At which pressure does the minimum direct gap of Ba2TiSnO6 (P4/mmm) reach 2.049 eV, within 0.020 eV? PBE calculations in SIESTA answer this. Runs can be done only at 0, 3, 6, 9 and 12 GPa.

Starting point: 0 GPa, giving 1.854 eV.

An extreme setting was tried first. Its result falls short of the target, which leaves settings on one side only. Next: 3 GPa, with 2.050 eV.

The result is close enough to 2.049 eV, and the search ends here.